For Be2PtRu (P4/mmm), the pressure is to be found at which the mean nearest-neighbour distance equals 2.3884 Å within 0.0010 Å. To this end, a series of calculations is performed in the unnamed code with r2SCAN+rVV10. Runs were possible at 0, 2, 4, 6 and 8 GPa only, and the discussion below is confined to these settings.

A first run is made at 0 GPa, yielding 2.4014 Å.

At 4 GPa, the calculation gives 2.3885 Å. This setting was selected because the preceding value was too high and because pressure usually brings the atoms closer together.

As this value is within the tolerance of the target, the search is concluded, having required two runs in total.